## Searching among aluminium vacancies in crystals that contain phosphorus for a target defect formation energy

Which of 9 aluminium vacancies in crystals that contain phosphorus has a defect formation energy of 3.768 eV, within 0.090 eV? The defect formation energy is calculated for one candidate at a time with PET-OMat-S in UPET.

For each candidate, the outward shift of the neighbours from earlier calculations is given in the table below.

```
candidate,crystal structure,defect,mean outward shift of neighbours (Å)
Al3GaAsP3,Cm,"Al vacancy (next to 2 As and 2 P), −1% biaxial strain in the (001) plane, cell of 31 atoms",-0.298
Al2Ga3InP6,P-4m2,"Al vacancy, cell of 23 atoms",-0.053
Al4InAs2P3,R3m,"Al vacancy (site 1 of 4), cell of 39 atoms",-0.129
AlGa2Sb2P,P3m1,"Al vacancy, cell of 23 atoms",-0.208
Al5B2P7,Imm2,"Al vacancy (site 1 of 3), cell of 27 atoms",-0.292
GaAlP2,Pmn2_1,"Al vacancy, cell of 31 atoms",-0.082
Al2AsP,R3m,"Al vacancy (next to 3 As and 1 P), cell of 27 atoms",-0.164
AlGa2P3,P3m1,"Al vacancy (site 2 of 2), cell of 35 atoms",-0.091
AlInB2P4,R3m,"Al vacancy, cell of 31 atoms",-0.266
```

Among aluminium vacancies in crystals that contain phosphorus, a larger outward shift of the neighbours has mostly gone together with a higher defect formation energy in earlier results, and the choice of candidates is guided by this.

The search begins with the Al vacancy in AlGa2Sb2P. Its defect formation energy is 2.382 eV.

The value falls short of the target, so we turn to a larger outward shift of the neighbours and calculate the Al vacancy in GaAlP2 (−0.082 Å), which yields 5.004 eV.

A straight line through the last two results puts the target at an outward shift of the neighbours of about −0.141 Å. Of the crystals left, the Al vacancy in Al4InAs2P3 comes nearest, with −0.129 Å, and gives 3.809 eV.

The search thus ends with this crystal, which meets the target within the tolerance.